## MnNi (P4/mmm): the thickness of a film with (110) faces that gives a chosen density of states near the Fermi level

Calculations with PBE in VASP are used to find the thickness of a film with (110) faces that brings the density of states near the Fermi level of MnNi (P4/mmm) to 0.65 states/eV per atom, within 0.01 states/eV per atom. Calculations can be done at 6.1, 8.2, 10.2 and 12.3 Å and at no other setting.

The first run, at 6.1 Å, gives 0.75 states/eV per atom. A value that is too high at the outermost setting leaves a single direction open. The search therefore continues with 10.2 Å and obtains 0.67 states/eV per atom. The direction was right, but the step was too short. A run further on, at 12.3 Å, gives 0.65 states/eV per atom. This agrees with 0.65 states/eV per atom to within the tolerance, and the search is complete.